Choice of a crystal among crystals that contain magnesium by effective electron mass

An effective electron mass of 0.35 mₑ, within 0.01 mₑ, is the target for a search among 10 crystals that contain magnesium. The calculations use PBEsol+D3(BJ) in GPAW, one candidate after another.

From earlier calculations, the candidates have the following values of minimum direct gap:

```
candidate         structure  minimum direct gap (eV)
KMgF3      cubic perovskite                      7.6
Mg2SiO4              spinel                      5.1
CaMg2Sb2              P-3m1                      1.4
MgHgS2                  R3m                      0.8
MgHgS2                P-4m2                      1.2
MgZn2SeS2              P3m1                      1.8
Mg2PI                   R3m                      1.1
CaMg2Bi2              P-3m1                      0.8
MgSe            zinc blende                      2.7
MgZnO2                  R3m                      1.6
```

For crystals that contain magnesium, earlier results link a larger minimum direct gap to a larger effective electron mass in most cases. The choice of the next candidate follows this trend.

1. For the first candidate, KMgF3, the effective electron mass comes out as 0.51 mₑ.
2. This is too high, so the next candidate has a smaller minimum direct gap: Mg2SiO4, at 5.1 eV. It gives 0.39 mₑ.
3. Since the value lies above the target, MgSe is chosen next for its smaller minimum direct gap of 2.7 eV. It yields 0.19 mₑ.

The search ends without a match. From the results so far and the rule that guided the search, the wanted crystal should have a minimum direct gap between 2.7 eV and 5.1 eV, yet no untried candidate falls in that range. The closest result was 0.39 mₑ, for Mg2SiO4.